Goal: an effective electron mass of 0.367 mₑ, within 0.010 mₑ, among 9 crystals that contain potassium. One candidate per run, calculated with PBEsol in Quantum ESPRESSO. All calculations use structures relaxed earlier with PBE. Earlier calculations give the band gap of each candidate:

| candidate | structure | band gap (eV) |
|---|---|---|
| K2PtC2 | P-3m1 | 0.88 |
| KAgSiF6 | F-43m | 3.23 |
| KPH2 | P2_1/m | 1.97 |
| K2ZrAl2O6 | R-3m | 2.72 |
| K2NaAu3Sb2 | R-3m | 0.87 |
| KH2N | P2_1/m | 1.97 |
| CsKAgSbCl6 | F-43m | 1.25 |
| KScTi2O6 | Amm2 | 2.49 |
| K2PH4N | Pm | 2.01 |

In earlier results on crystals that contain potassium, band gaps and effective electron masses mostly rise together, a larger band gap going with a larger effective electron mass. The search relies on this.

First, K2PtC2 is calculated. Its effective electron mass is 0.252 mₑ. Next, with a larger band gap: CsKAgSbCl6 (1.25 eV), giving 0.346 mₑ. The result lies below the target, so the search moves to a larger band gap. KPH2, at 1.97 eV, gives 0.363 mₑ. This crystal is the one sought, and the search ends.